# Crystals that contain nickel: screening for a target mean nearest-neighbour distance

Of 9 crystals that contain nickel, the one whose mean nearest-neighbour distance equals 2.656 Å to within 0.008 Å is to be identified. Calculations are done singly, with PBEsol using VASP.

The following table gives the known mean atomic mass of each candidate.

| candidate | structure | mean atomic mass (u) |
|---|---|---|
| Ni2OsSi | Heusler | 83.9 |
| MnNi2Pd2Pt3 | Cmmm | 121.3 |
| V6NiSi | Pm-3 | 49.1 |
| Mg2NiO3 | Immm | 25.9 |
| MnFe6Ni | P4/mmm | 56.1 |
| MnCoNi6 | Pmm2 | 58.3 |
| Mn2FeNi | P4/mmm | 56.1 |
| Co2Ni2Pt3Ru | P4mm | 115.2 |
| MnNiGe | P6_3/mmc | 62.1 |

For crystals that contain nickel, previous results indicate that the mean nearest-neighbour distance is mostly larger when the mean atomic mass is higher. This is used to order the candidates.

1. Starting with MnCoNi6, the result was 2.439 Å.
2. The value lies below the target. The next calculation was for Co2Ni2Pt3Ru, which has a higher mean atomic mass (115.2 u), and the result was 2.575 Å.
3. Too low. Following the rule of thumb, MnNi2Pd2Pt3 was chosen next for its higher mean atomic mass of 121.3 u, and it gave 2.659 Å.

This identifies the crystal in question, and no further candidates were examined.